## Search over pressure for the target lattice parameter a of Al2CuAuSe4 (I-4)

We looked for the pressure at which the lattice parameter a of Al2CuAuSe4 (I-4) comes to 5.69 Å, allowing a tolerance of 0.01 Å. Each run used PBEsol in VASP. Calculations are available only at the following settings: 0, 1, 2 and 4 GPa.

A first calculation at 1 GPa yields 5.66 Å. The value so far is too low. Since pressure usually shortens the lattice parameters, the next setting to try is 0 GPa, which gives 5.69 Å. The search is finished: the result lies within the tolerance, reached in two runs.